## How to search films with (11-20) faces for a target ionisation energy

Which of these 11 films with (11-20) faces has an ionisation energy of 4.64 eV, to within 0.06 eV? To find out, we calculate the ionisation energy for one candidate at a time, using revPBE in GPAW. Before these calculations, the crystal structures had been relaxed with PBE.

The following table gives one value per candidate: its band gap, as found in earlier calculations.

| candidate | crystal structure | film | band gap (eV) |
|---|---|---|---|
| In2SbAs(11-20) | R3m | 9.1 Å | 0.72 |
| ZnCdSeS(11-20) | P3m1 | 4.1 Å | 2.56 |
| ZnS(11-20) | wurtzite | 7.7 Å | 2.74 |
| MgSnBi2(11-20) | R3m | 4.8 Å | 0.67 |
| GaAlSb2(11-20) | R3m | 4.4 Å | 1.27 |
| BaSrF4(11-20) | R-3m | 8.6 Å | 5.40 |
| Hg2TeSe(11-20) | P3m1 | 9.1 Å | 0.82 |
| MgZnO2(11-20) | P3m1 | 4.9 Å | 2.28 |
| CdS(11-20) | wurtzite | 8.4 Å | 1.96 |
| Zn6Cd2TeS7(11-20) | – | 8 Å, Te at the surface | 2.32 |
| Zn3CdS4(11-20) | – | 8 Å, S at the surface | 2.36 |

Let us use what is already known about films with (11-20) faces. For these crystals, earlier results show that a larger band gap mostly comes with a higher ionisation energy, and this helps us decide which candidate to try. The first candidate is Zn3CdS4(11-20). Its ionisation energy comes out as 6.10 eV. Since the value exceeds the target, the next candidate should have a smaller band gap. The calculation for MgSnBi2(11-20), whose band gap is 0.67 eV, gives 4.44 eV. A linear estimate from the last two results suggests a band gap of about 0.87 eV. Among the crystals still left, Hg2TeSe(11-20) is nearest, at 0.82 eV. Its result is 5.25 eV. The result is above the target. Moving to a smaller band gap leads to In2SbAs(11-20), whose band gap is 0.72 eV. The calculation gives 4.65 eV. This matches the target of 4.64 eV, so this crystal is the one we were looking for. The search took four runs.